The question is at which pressure the phonon-limited resistivity at 300 K of LuH2 (fluorite) reaches 12.8 μΩ cm, within 0.1 μΩ cm. I answered it with r2SCAN calculations in the unnamed code. Runs are restricted to the following settings: 0, 2, 4 and 8 GPa.

A first calculation at 0 GPa returns 14.0 μΩ cm.

The first result, taken at the outermost setting, exceeded the target. The search can only move one way from there, so 4 GPa followed, giving 12.8 μΩ cm. With this result inside the tolerance, the search is complete after two runs.